**Screening crystals of three elements for a chosen band gap**

Which of these 14 crystals of three elements has a band gap of 1.11 eV? We accept anything within 0.20 eV and check candidates one by one with HSE06 calculations in VASP 6.6.1. The crystal structures were relaxed beforehand with r2SCAN, and these calculations start from those structures.

The mean atomic mass is known for each crystal on the list:

| candidate | structure | mean atomic mass (u) |
|---|---|---|
| Cd4HgSe5 | I-4m2 | 104.5 |
| CaMg2N2 | P-3m1 | 23.3 |
| HfGe2N4 | I-42d | 54.3 |
| Hg5Te4S | R3m | 154.5 |
| InBN2 | P-4m2 | 38.4 |
| Cd3Te2Se | I4/mmm | 111.9 |
| Na3SbS4 | I-43m | 39.9 |
| Al4Sb3As | Amm2 | 68.5 |
| Ge2SiN4 | P2_1/m | 32.8 |
| Rb2GeF6 | Fm-3m | 39.7 |
| In2SbAs | I-42d | 106.6 |
| Zn4Se3S | P4/mmm | 66.3 |
| MoTe3O12 | P4/mmm | 41.9 |
| SrAl2As2 | P6_3/mmc | 58.3 |

Among crystals of three elements, earlier results show that a higher mean atomic mass mostly comes with a smaller band gap. This guides which candidate we try next.

Our first choice is Ge2SiN4, and we get 4.52 eV.

The result exceeds the target, so a higher mean atomic mass is needed. Cd4HgSe5 has 104.5 u and gives 1.11 eV.

This is the crystal we were looking for, so the search ends here.